In this exercise we ask at which biaxial strain in the (0001) plane the band gap of BN (P6_3/mmc) reaches 3.294 eV, within 0.009 eV. We answer the question with LDA calculations in FLEUR MaX-R8.1. Before these calculations, all structures were relaxed with a different method, rev-vdW-DF2. For this task, the runs have been set up at -0.75, 0, +0.75 and +1.5 % and at no other settings.

A first run at 0 % gives a value of 3.352 eV. That is above the target, but one point is not enough to know in which direction to move. A second run at +0.75 % gives 3.299 eV. This lies within the tolerance of the target, so the search ends here.